# Elastic constant C44 across crystals of space group R3m that contain phosphorus

Which of 12 crystals of space group R3m that contain phosphorus gives an elastic constant C44 of 30.4 GPa? We accept results within 1.0 GPa. Calculations use PBE in VASP, one candidate at a time. Earlier calculations give the mean nearest-neighbour distance of each candidate. The table below lists them.

| candidate | mean nearest-neighbour distance (Å) |
|---|---|
| Ga2In3As3P2 | 2.5182 |
| CsScPBr | 2.9253 |
| KScPBr | 2.8514 |
| Mg2PCl | 2.4749 |
| Zr2Co2SbP | 2.4635 |
| Al3In2As3P2 | 2.4750 |
| Al5As2P3 | 2.4063 |
| Al4GaAs4P | 2.4513 |
| RbScPBr | 2.8904 |
| NaScPBr | 2.7492 |
| Ga4SbAsP2 | 2.4381 |
| Al4Sb2AsP | 2.5159 |

For crystals of space group R3m that contain phosphorus, earlier results link mean nearest-neighbour distance and elastic constant C44. As the mean nearest-neighbour distance rises, the elastic constant C44 usually falls. The choice follows that link.

The first candidate is RbScPBr. Its elastic constant C44 comes out as 14.8 GPa. Below target. The next choice is NaScPBr, with a smaller mean nearest-neighbour distance of 2.7492 Å. Its result is 13.5 GPa. The result for NaScPBr moved away from the target, against the rule of thumb. So the mean nearest-neighbour distance is not all that matters. Since the value is too low, we look for a smaller mean nearest-neighbour distance. Al4Sb2AsP has 2.5159 Å. It gives 29.7 GPa. This crystal meets the target of 30.4 GPa within the tolerance. We stop here, after three runs.